### Search over pressure for a target lattice parameter c of YSc2N3 (P-3m1)

The target is a lattice parameter c of 15.7810 Å for YSc2N3 (P-3m1), with a tolerance of 0.0200 Å. The setting varied is pressure, and each point is calculated with PBE in Quantum ESPRESSO. The accessible settings are limited to 0, 3, 6 and 12 GPa.

A first calculation at 3 GPa returns 16.0094 Å.
Because pressure usually shortens the lattice parameters, a value that is too high points to 6 GPa as the next setting. That run gives 15.9312 Å.
A straight line through the two latest results crosses the target at roughly 11.8 GPa. With 12 GPa as the nearest available setting, the run gives 15.7898 Å.
That matches the target of 15.7810 Å within the tolerance, and the search stops here.